Which of 11 crystals that contain silicon reaches a formation energy of -1.94 eV/atom within 0.05 eV/atom? I address this with PBEsol calculations in VASP, one candidate after another. For each candidate, earlier calculations provide the mean nearest-neighbour distance, which I list below.

```
candidate             mean nearest-neighbour distance (Å)
WSiGe2O8 (P3)                                        1.71
SrLaCu4Si4 (Cmmm)                                    2.56
NbCoSi (P-62m)                                       2.42
PdPt6Si2 (P-62m)                                     2.49
Pt4Si3Ge (Cm)                                        2.43
Si2Sn (antifluorite)                                 2.80
Ni3PtSi4 (Pm)                                        2.30
Cu4SiGeO8 (I-4m2)                                    1.78
CuAgHgSiTe4 (I-4)                                    2.60
YCo2Si2 (I4/mmm)                                     2.39
SiGeSb2O (Cc)                                        2.08
```

Earlier results for crystals that contain silicon show that those with a larger mean nearest-neighbour distance mostly have a higher formation energy. I use this trend to guide the choice of the next candidate. For the first candidate, PdPt6Si2, the calculation gives -0.29 eV/atom. With the result above the target, I move to Cu4SiGeO8, whose mean nearest-neighbour distance of 1.78 Å is smaller. The calculation gives -1.24 eV/atom. The value lies above the target, so I select WSiGe2O8, with a smaller mean nearest-neighbour distance of 1.71 Å. I find -1.92 eV/atom. WSiGe2O8 meets the target with -1.92 eV/atom, reached after three runs.